### Crystals that contain silicon with a target effective electron mass: a computational search

Among 10 crystals that contain silicon, we seek one with an effective electron mass of 0.309 mₑ within 0.010 mₑ. The effective electron mass is calculated for one candidate at a time with PBE+D3(BJ) in SIESTA. Earlier calculations provide the minimum direct gap for every candidate, as summarised in the following table.

| candidate | structure | minimum direct gap (eV) |
|---|---|---|
| KAgSiF6 | F-43m | 3.38 |
| SiSnC2 | P3m1 | 2.16 |
| SiSnC2 | P6_3mc | 2.41 |
| Mg2SiO4 | spinel | 4.77 |
| ZnSiN2 | R3m | 0.74 |
| CaCdSi2O6 | C2/c | 3.77 |
| MgSiN2 | R3m | 1.48 |
| Si2CN4 | Aea2 | 4.22 |
| SiO2 | rutile | 5.03 |
| AlAgSi2N4 | I-4 | 2.78 |

Within crystals that contain silicon, a larger minimum direct gap has mostly been found together with a larger effective electron mass in previous results, and this observation informs which candidate is examined next. The initial candidate, CaCdSi2O6, returns an effective electron mass of 0.412 mₑ. This result is too high, so a crystal with a smaller minimum direct gap is chosen next: AlAgSi2N4, with a minimum direct gap of 2.78 eV. It gives 0.330 mₑ. A linear estimate places the target at a minimum direct gap of about 2.53 eV. Among the candidates still available, SiSnC2 (P6_3mc) (2.41 eV) lies nearest and returns 0.312 mₑ. With this result, the desired crystal has been found after three runs in total.